Searching crystals that contain carbon for a target effective hole mass

Using r2SCAN+rVV10 in VASP 6.6.1, we go through 9 crystals that contain carbon one by one, looking for an effective hole mass of 0.370 mₑ within 0.090 mₑ.

For each candidate, the minimum direct gap from earlier calculations is as follows.

```
candidate	minimum direct gap (eV)
NaCNO (R3m)	5.1
SiPbC2 (P-4m2)	1.2
CS2 (Pa-3)	3.5
Ga2CS (R3m)	1.7
SiSnC2 (P-4m2)	2.3
H4CN2O (P-42_1m)	5.5
CO2 (Cmce)	7.8
TiSiC2 (P-4m2)	0.8
Si11C (C2)	0.5
```

Past results for crystals that contain carbon point the way: a larger minimum direct gap has mostly come with a larger effective hole mass, and the choice follows from that. We start with NaCNO, which gives an effective hole mass of 2.204 mₑ. The result is too high, so the next minimum direct gap should be smaller. SiSnC2 has 2.3 eV. It gives 0.364 mₑ. That matches the target of 0.370 mₑ, and the search ends after two runs.